### Using volume per atom to steer BeS (zinc blende) toward a chosen pressure

The aim is to find the volume per atom at which BeS (zinc blende) has a pressure of -2.6 GPa, to within 0.3 GPa. The runs use revPBE in the unnamed code. We can only run the calculations at 14.194, 14.261, 14.49, 15.081 and 15.377 Å³.

We start at 14.49 Å³ and get 1.8 GPa.

The current value is too high. From physics, a smaller volume means a higher pressure. That points us to 15.081 Å³, and the run gives -1.7 GPa.

The linear estimate from the last two runs puts the target near 15.233 Å³. We run at 15.377 Å³, the closest setting available, and get -3.2 GPa.

The search stops here. The results for 15.081 Å³ and 15.377 Å³, adjacent settings, enclose the target of -2.6 GPa, but neither is close enough. We record 15.377 Å³, with -3.2 GPa, as the closest, and estimate by linear interpolation that the target would be reached at about 15.259 Å³.